Using SevenNet-l3i5+D3(BJ) in SevenNet 0.13.0, the maximum zone-centre phonon frequency without LO shift was computed candidate by candidate to find, among 13 crystals of space group R3m, one at 893 cm⁻¹ within 20 cm⁻¹. Values of the bulk modulus from earlier calculations were available for all candidates and are given below.

```
candidate    bulk modulus (GPa)
Ga3In2N5                    154
BiSbTeSe2                    33
Si4GeC5                     215
Ga2CS                       107
LiCd5O3F5                    70
In2CS                        76
Al2CS                       112
Zn4CdTe5                     48
Mg4Cd3Se3S4                  53
Mg2SbI                       29
Ga3In2SbAs4                  56
MgZn3CdO5                   127
AlSbTeSe2                    36
```

The selection relied on a trend observed earlier for crystals of space group R3m: where the bulk modulus was higher, the maximum zone-centre phonon frequency without LO shift was mostly higher as well.

We began with AlSbTeSe2, which gave 285 cm⁻¹. Since the value fell short of the target, the next candidate was chosen with a higher bulk modulus. The calculation for Ga3In2N5 (154 GPa) yielded 662 cm⁻¹. The result fell short of the target, so a candidate with a higher bulk modulus was calculated next. For Si4GeC5, with 215 GPa, the result was 907 cm⁻¹. This crystal was therefore identified as the one sought, and the search ended after three runs.